We searched among 10 crystals that contain gallium for one with a band gap of 0.774 eV, within 0.030 eV, calculating the band gap with PBE+D3(BJ) in SIESTA 5.4.2 for one candidate at a time.

The table below lists the formation energy of each candidate, as known from earlier calculations.

| candidate | formation energy (eV/atom) |
|---|---|
| Al2Ga2InSb5 (Imm2) | -0.083 |
| GaInSeS (P-6m2) | -0.590 |
| AlGaO3 (R-3c) | -2.424 |
| GaInSe2 (Pmn2_1) | -0.544 |
| AlGa9In2Se12 (P31m) | -0.569 |
| AlGa2In3N6 (Cm) | -0.484 |
| AlGa3In2N6 (P3m1) | -0.554 |
| Ga4InAs5 (R3m) | -0.287 |
| Al3GaIn4Se4S4 (Pm) | -0.649 |
| Ga5InAs5P (Cm) | -0.284 |

Among crystals that contain gallium, earlier results indicate that a higher formation energy is mostly accompanied by a smaller band gap. This relation was used to select the next candidate. For the first candidate, Al3GaIn4Se4S4, we obtain a band gap of 1.156 eV. As the value lies above the target, the search continued with Ga4InAs5, which has a higher formation energy of -0.287 eV/atom and gives 0.000 eV. A straight line through the last two results puts the target at a formation energy of about -0.529 eV/atom. Of the candidates left, GaInSe2 comes nearest, with -0.544 eV/atom. It gives 0.430 eV. A straight line through the last two results puts the target at a formation energy of about -0.750 eV/atom. Of those left, GaInSeS comes nearest (-0.590 eV/atom), and it gives 0.535 eV. Taken together with the rule that guided the search, the results so far place the desired crystal at a formation energy between -0.649 eV/atom and -0.590 eV/atom. None of the candidates that remain untried falls within this interval, so the search ends here without a match. The closest value obtained was that of GaInSeS, at 0.535 eV.